**Pressure as a route to a target minimum direct gap in HgTe (P3_221)**

To find the pressure that brings the minimum direct gap of HgTe (P3_221) to 0.85 eV within 0.01 eV, runs with r2SCAN in VASP 6.6.1 are made at several settings. Runs could be performed at 0, 0.5, 1 and 2 GPa and at no other settings.

The search begins at 0 GPa, which gives 1.06 eV. With the first run placed at the extreme end of the range and its result too high, the search could only move in one direction. 1 GPa was therefore tried next, giving 0.90 eV. Going further in the same direction, a run at 2 GPa gives 0.85 eV. That result is within the tolerance, and no further runs were needed.